Search among crystals that contain cadmium for a target band gap

Which of 10 crystals that contain cadmium has a band gap of 2.6 eV, within 0.1 eV? The search answers this by calculating one candidate at a time with PBE0 in VASP 6.6.1. Before these calculations, all structures were relaxed with r2SCAN.

For every candidate, the mean atomic mass is already known. It is given in the table below.

\begin{tabular}{lr}
\hline
candidate & mean atomic mass (u) \\
\hline
HfCdO3 (R-3) & 67.8 \\
VCdO3 (Cmcm) & 42.3 \\
CdHg2Se2S (Imm2) & 117.3 \\
Cd3HgPb2Te4Se2 (Cm) & 135.0 \\
ZnCd3Se2S2 (Pmm2) & 78.1 \\
Cd2Bi2S4IBr (Cm) & 97.8 \\
Cd3Hg3Te4S2 (Pm) & 126.1 \\
Cd2HgTe2Se (Imm2) & 126.6 \\
CdHgPbTe2Se (Cm) & 142.4 \\
CdHgTeS (Pmm2) & 118.2 \\
\hline
\end{tabular}

Among crystals that contain cadmium, a higher mean atomic mass mostly goes with a smaller band gap. The search uses this to pick candidates.

A first calculation for CdHgTeS yields a band gap of 1.2 eV. The result is too low. So the search turns to a lower mean atomic mass. The choice is ZnCd3Se2S2, at 78.1 u. Its result is 2.6 eV. The target of 2.6 eV is reached within the tolerance. This crystal is the answer, found after two runs.